Suppose we want the density of Pt2SnS6 (P-31m) to be 6.468 g/cm³, give or take 0.007 g/cm³. What biaxial strain in the (0001) plane is needed? Calculations with PBE+D3(BJ), using GPAW, will tell us. Only the following settings are available for the runs: -2, -1, 0, +1 and +2 %.

Our first calculation is at 0 %. The result is 6.426 g/cm³. So far the value is too low. Since stretching a crystal usually lowers its density, the next setting to try is -1 %, which gives 6.463 g/cm³. We have found it: -1 % gives 6.463 g/cm³, close enough to 6.468 g/cm³.